This search asks which of 9 crystals that contain silicon reaches a minimum direct gap of 2.015 eV, within 0.200 eV. We use PBEsol in Quantum ESPRESSO and calculate one candidate at a time. The structures themselves come from an earlier relaxation with r2SCAN, not from the method used for the properties.

To guide the search, we can use the mean atomic mass of each candidate, which is already known and given in the table.

```
candidate    structure  mean atomic mass (u)
SiC        zinc blende                  20.0
K2SiF6           Fm-3m                  24.5
Hf3Si3N8          Imm2                  52.3
Si2Sn             Imm2                  58.3
HfSiO4          I4_1md                  45.1
SiGe3              R3m                  61.5
SiO2            P6_222                  20.0
SiC               P3m1                  20.0
SiC             P6_3mc                  20.0
```

Among crystals that contain silicon, earlier results show that the minimum direct gap is mostly smaller when the mean atomic mass is higher. This guided which candidate we tried. We start with HfSiO4. Its minimum direct gap is 3.385 eV. That is too high. The next candidate should have a higher mean atomic mass, so we choose Si2Sn, with 58.3 u, and obtain 0.595 eV. Drawing a straight line through the last two results, we expect the target near a mean atomic mass of 51.6 u. The closest remaining candidate is Hf3Si3N8 (52.3 u), which yields 2.103 eV. This crystal fulfils the target of 2.015 eV. It is the one we were looking for, found after three runs.